Pressure as a control parameter for the density of MnGa4FeO8 (F-43m)

For MnGa4FeO8 (F-43m), the pressure is sought at which the density comes to 5.86 g/cm³, with a tolerance of 0.01 g/cm³. Each run is a PBEsol calculation in VASP 6.6.1. Calculations are available only at 0, 3, 6 and 9 GPa.

A first calculation at 0 GPa yields 5.77 g/cm³. It is known that pressure raises the density. Given a result that is too low, the search continued with 3 GPa, which gave 5.86 g/cm³. This meets the target 5.86 g/cm³ within the tolerance, and no further run is needed.